Which number of layers yields the wanted mean nearest-neighbour distance in SnSe (Pnma)

Which number of layers gives SnSe (Pnma) a mean nearest-neighbour distance of 2.7262 Å? A deviation of up to 0.0020 Å is accepted. The mean nearest-neighbour distance is calculated with rev-vdW-DF2 in Quantum ESPRESSO. Calculations can be done for 1, 2, 3 and 4 layers and for no other setting.

Start at 2 layers. This gives 2.7462 Å. The value is too high. One run cannot tell the direction. We try 3 layers next and get 2.7581 Å. The direction was wrong. We turn to 1 layer, on the other side, which gives 2.7256 Å. This meets the target, 2.7262 Å, within the tolerance. The search took three runs.

Below is every run so far, listed in order of execution.

| layers | mean nearest-neighbour distance (Å) |
|---|---|
| 2 | 2.7462 |
| 3 | 2.7581 |
| 1 | 2.7256 |